This entry searches 10 crystals that contain arsenic for a formation energy of -0.47 eV/atom within 0.06 eV/atom. Each candidate is calculated in turn with PBE+U in VASP. Known values of mean atomic mass for all candidates:

| candidate | structure | mean atomic mass (u) |
|---|---|---|
| CoPb2As2O8 | C2/m | 58 |
| CsCoAs3O9 | P1 | 40 |
| GdOs2As2 | P4/nmm | 138 |
| Ti2FeAs2O10 | P2_1/c | 31 |
| EuNi5AsP2 | Cmcm | 65 |
| NiBiAsO5 | P-1 | 53 |
| RbMnAsO4 | Pnma | 40 |
| KCoAs3O9 | Cc | 33 |
| GdZn3As3 | Pnma | 83 |
| CrFeAsO5 | C2/c | 33 |

The candidates are crystals that contain arsenic. Earlier results for crystals that contain arsenic indicate that a higher mean atomic mass mostly comes with a higher formation energy, and this guides which candidate is tried. The first candidate is GdOs2As2, with a formation energy of -0.35 eV/atom. This is too high, so a crystal with a lower mean atomic mass is next: GdZn3As3, with 83 u. It gives -0.49 eV/atom. This crystal is the one sought, and the search ends after two runs.